## WMo3C4 (P6_3/mmc): setting the mean nearest-neighbour distance by changing the biaxial strain in the (0001) plane

At which biaxial strain in the (0001) plane does the mean nearest-neighbour distance of WMo3C4 (P6_3/mmc) reach 2.1869 Å, within 0.0020 Å? Calculations with r2SCAN in VASP answer this. Only the values -2.4, -1.2, 0, +1.2 and +2.4 % can be sampled in the calculations.

The starting point is 0 %. It gives 2.2031 Å. The last value was too high. It is known that stretching a crystal usually moves its atoms apart. This points to −1.2 % as the next setting. The run gave 2.1944 Å. A linear estimate from the last two runs puts the target near −2.2 %. The closest setting is −2.4 %. It gives 2.1859 Å. This result lies close enough to the target of 2.1869 Å. The search stops after three runs.